This entry determines, by LDA calculations in SIESTA 5.4.2, the biaxial strain in the (001) plane at which TiNiSi2 (P4/mmm) attains a mean nearest-neighbour distance of 2.5530 Å within 0.0010 Å. The available settings are limited to -3, -1.5, 0, +1.5 and +3 %. No other settings can be run.

I start at 0 % and obtain 2.5476 Å.

I next try +1.5 %, because the current value is too low and stretching a crystal usually moves its atoms apart. The run gives 2.5529 Å. So +1.5 % is the answer, with 2.5529 Å, reached in two runs.